## Finding the strain along [111] under uniaxial stress that gives CaF2 (fluorite) a chosen transverse strain

For CaF2 (fluorite), I searched for the strain along [111] under uniaxial stress that gives a transverse strain of -0.31 % within 0.03 %, using calculations with r2SCAN in the unnamed plane-wave code. The settings available to me were -1, -0.5, +0.5 and +1 %, and no others.

At +0.5 %, where I began, the value came out as -0.16 %. Because a crystal that is stretched in one direction usually shrinks across it, and my value was too high, I tried +1 % next and obtained -0.32 %. Since this lies within the tolerance, I took it as the final result and stopped.